# Looking for a target density among crystals that contain tungsten

The question here is which of 10 crystals that contain tungsten has a density of 12.87 g/cm³, within 0.20 g/cm³. We calculate the density for one candidate at a time with PBEsol in VASP.

The mean atomic mass is already known for every candidate, as listed below.

\begin{tabular}{lr}
\hline
candidate & mean atomic mass (u) \\
\hline
AuW (zinc blende) & 190 \\
MgW (Pmma) & 104 \\
LiW (CsCl type) & 95 \\
WC (Cmmm) & 98 \\
NiPdIrWMo (Cm) & 127 \\
Ta3W (Fm-3m) & 182 \\
WMo (Cmmm) & 140 \\
WS (rock salt) & 108 \\
WS2 (R3m) & 83 \\
WS (CsCl type) & 108 \\
\hline
\end{tabular}

Among crystals that contain tungsten, a higher mean atomic mass has mostly gone together with a higher density in earlier results, which helps guide the choice here. The first candidate, WC, gives 14.34 g/cm³. That is too high. The next candidate, WS2, has a lower mean atomic mass (83 u) and gives 7.55 g/cm³. A linear estimate based on the last two results lands at a mean atomic mass of about 95 u. The nearest remaining candidate, LiW (95 u), gives 12.36 g/cm³. We stopped here without a match. Going by the results so far and the rule we searched with, the crystal we want should have a mean atomic mass between 95 u and 98 u, but none of the untried candidates falls in that range. The closest we got was LiW, at 12.36 g/cm³.